The pressure that gives Cs2AgBiBr6 (Fm-3m) a chosen minimum direct gap

For Cs2AgBiBr6 (Fm-3m), the aim is to locate the pressure at which the minimum direct gap equals 3.197 eV within 0.007 eV. The runs below were done with TASK in GPAW 26.7.0. The crystal structures used here had been relaxed beforehand with HSE06. For this question the available runs cover 0, 2, 4 and 6 GPa only.

At 4 GPa, the starting point, the calculation yields 3.246 eV. The value lies above the target. With only one point it is unclear in which direction to move, so the next run is at 6 GPa. It gives 3.197 eV. The result lies within the allowed deviation from the target, so the search ends after two runs.